Finding a target effective electron mass within crystals of 5 elements

The task is to find, among 11 crystals of 5 elements, a crystal whose effective electron mass is 0.203 mₑ, within 0.030 mₑ. Each candidate is calculated in turn with PBEsol as implemented in VASP.

The table below lists the band gap of the candidates, as obtained in earlier calculations.

| candidate | band gap (eV) |
|---|---|
| SiGe2PbN4O2 (P1) | 1.6 |
| BaMgWMoO8 (I-4) | 3.1 |
| Sr3TaAl3Si2O14 (P321) | 4.6 |
| KBe2BH2O3 (R32) | 4.5 |
| Ca12Bi2Sb3PO3 (Fmm2) | 0.8 |
| Ac4AsPH4Br2 (C2/m) | 1.3 |
| KZn2BO3F2 (R32) | 3.4 |
| La3Sc2Al2BiO12 (P-4) | 3.0 |
| Cd3HgPb2Te4Se2 (Cm) | 0.7 |
| Mg3Zn3CdHg5S12 (P31m) | 0.7 |
| Cs3RbCuIrC4 (P3m1) | 0.9 |

Earlier results for crystals of 5 elements show a tendency for the effective electron mass to be larger when the band gap is larger. This is used to guide the selection. The search begins with BaMgWMoO8. Its effective electron mass is 1.570 mₑ. Because this is too high, the search moves to Cd3HgPb2Te4Se2, a crystal with a smaller band gap of 0.7 eV. Its result is 0.226 mₑ. This value agrees with the target of 0.203 mₑ within the tolerance, so this crystal is the one looked for.